**Target volume per atom of Ga2InAs2P (Imm2): determination of the biaxial strain in the (001) plane**

Target: a volume per atom of 22.457 Å³ for Ga2InAs2P (Imm2), within 0.040 Å³, set by biaxial strain in the (001) plane. Runs use LDA in SIESTA. Settings other than -3, -2, -1 and 0 % are not available.

A first run at −1 % yields 22.992 Å³. So far the value is too high, and stretching a crystal usually gives it more volume. This points to −3 %, which gives 22.483 Å³. The result is within the tolerance, so the search stops here, after two runs.